Oxygen vacancies in crystals that contain oxygen: selection by defect formation energy

The task is to find, among 13 oxygen vacancies in crystals that contain oxygen, one with a defect formation energy of 5.15 eV to within 0.10 eV. Candidates are calculated one by one with r2SCAN in the unnamed plane-wave code.

The following table gives, for each candidate, the maximum shift of a host atom as found in earlier calculations.

```json
[
  {"candidate": "Ag2ReTcO8", "crystal structure": "I-4", "defect": "O vacancy (next to 1 Tc), cell of 23 atoms", "max. shift of a host atom (Å)": 1.42},
  {"candidate": "Ba4Zr3SnO12", "crystal structure": "P4/mmm", "defect": "O vacancy (site 2 of 5), cell of 39 atoms", "max. shift of a host atom (Å)": 0.07},
  {"candidate": "YScSi2O7", "crystal structure": "C2/m", "defect": "O vacancy (site 5 of 5), cell of 43 atoms", "max. shift of a host atom (Å)": 0.22},
  {"candidate": "TiIrO4", "crystal structure": "Cmmm", "defect": "O vacancy (next to 1 Ir and 2 Ti), cell of 23 atoms", "max. shift of a host atom (Å)": 0.51},
  {"candidate": "Sr4AlMoO8", "crystal structure": "Cmmm", "defect": "O vacancy (next to 1 Al), cell of 27 atoms", "max. shift of a host atom (Å)": 0.30},
  {"candidate": "SiGeO4", "crystal structure": "Cmmm", "defect": "O vacancy (next to 2 Ge and 1 Si), cell of 47 atoms", "max. shift of a host atom (Å)": 0.22},
  {"candidate": "Sr3Ir2O7", "crystal structure": "Ccce", "defect": "O vacancy (site 1 of 3), cell of 47 atoms", "max. shift of a host atom (Å)": 0.32},
  {"candidate": "Lu4NbAlO10", "crystal structure": "Cc", "defect": "O vacancy (site 4 of 10), cell of 31 atoms", "max. shift of a host atom (Å)": 0.23},
  {"candidate": "Ga3InO6", "crystal structure": "R3", "defect": "O vacancy (site 2 of 2), cell of 39 atoms", "max. shift of a host atom (Å)": 0.47},
  {"candidate": "CaMo2PbO8", "crystal structure": "I-4", "defect": "O vacancy (site 2 of 2), cell of 23 atoms", "max. shift of a host atom (Å)": 0.28},
  {"candidate": "Ti6NO", "crystal structure": "P-31c", "defect": "O vacancy, cell of 63 atoms", "max. shift of a host atom (Å)": 0.02},
  {"candidate": "Ag5SnPbO6", "crystal structure": "P312", "defect": "O vacancy, cell of 25 atoms", "max. shift of a host atom (Å)": 0.43},
  {"candidate": "La5YO9", "crystal structure": "Cm", "defect": "O vacancy (site 4 of 9), cell of 44 atoms", "max. shift of a host atom (Å)": 0.14}
]
```

In earlier results for oxygen vacancies in crystals that contain oxygen, those with a larger maximum shift of a host atom have mostly shown a lower defect formation energy. The search makes use of this.

For the O vacancy in Lu4NbAlO10, the first candidate, the defect formation energy comes out at 6.49 eV.

With the result above the target, the O vacancy in TiIrO4 follows, having a maximum shift of a host atom of 0.51 Å, which is larger. Its result is 3.83 eV.

The straight line through the two most recent results meets the target at a maximum shift of a host atom of about 0.37 Å. Nearest of the rest is the O vacancy in Sr3Ir2O7, at 0.32 Å, with a result of 4.01 eV.

With the result below the target, the O vacancy in CaMo2PbO8 follows, having a maximum shift of a host atom of 0.28 Å, which is smaller. Its result is 5.12 eV.

As the value meets the target of 5.15 eV within the tolerance, the search ends with this crystal.